# Candidates from crystals of two elements with a prescribed density

We sought, among 9 crystals of two elements, a crystal with a density of 2.18 g/cm³, within 0.30 g/cm³. The density was calculated for one candidate at a time with WC in SIESTA.

The table below lists the candidates together with their mean atomic mass, which is known in advance.

```
candidate,mean atomic mass (u)
Na2S (antifluorite),26
RuSi (CsCl type),65
AgCl (rock salt),72
AlAs (zinc blende),51
HfCu2 (I4/mmm),102
ZnSe (P4_2/mnm),72
MgCu2 (P6/mmm),50
GeC (wurtzite),42
Zn2Au (antifluorite),109
```

Earlier results for crystals of two elements show that those with a higher mean atomic mass mostly have a higher density, and this trend was used to guide the choice of candidates.

Starting with MgCu2, the calculated density is 6.02 g/cm³.

This is too high, so a crystal with a lower mean atomic mass was chosen next: Na2S, with a mean atomic mass of 26 u. It gives 1.84 g/cm³.

As the result falls short of the target, we turned to GeC, whose mean atomic mass is higher (42 u). The calculated value is 5.79 g/cm³.

Although the rule guiding the search, combined with the results of three runs, indicates that the desired crystal should have a mean atomic mass of between 26 u and 42 u, none of the candidates still to be tried lies in that range, and the search therefore ends here. The value closest to the target of 2.18 g/cm³ was 1.84 g/cm³, for Na2S.